# Dependence of the uniaxial stress of ScN (rock salt) on strain along [111] under uniaxial stress

For ScN (rock salt), the aim is a uniaxial stress of -4.0 GPa within 0.8 GPa, reached by varying the strain along [111] under uniaxial stress. The runs use LDA in CP2K 2026.2. Runs can be carried out at -2, -1, +1 and +2 %, and at no other setting.

Starting at -2 %, the calculation returns -8.2 GPa.

It is known that more stretching needs more tensile stress. As the result so far is too low, the search moves to +1 %, where the value is 4.2 GPa.

A linear estimate from the last two results places the target near -1.0 %. The closest setting available, -1 %, yields -4.1 GPa.

The result therefore matches the target of -4.0 GPa within the tolerance, and no further runs are needed.